For InTe (rock salt), we want the pressure that gives a density of 6.890 g/cm³ within 0.030 g/cm³. Calculations with PBE in VASP settle this. Only the settings 0, 1, 2, 3 and 4 GPa are available for runs.

Our first run is at 0 GPa. It yields 6.480 g/cm³.
Our value is too low. It is known that pressure raises the density. Following that, we try 2 GPa and obtain 6.779 g/cm³.
A straight line through the last two runs reaches the target at about 2.7 GPa. The nearest available setting is 3 GPa, which gives 6.910 g/cm³.
This is within the tolerance, so the search ends here.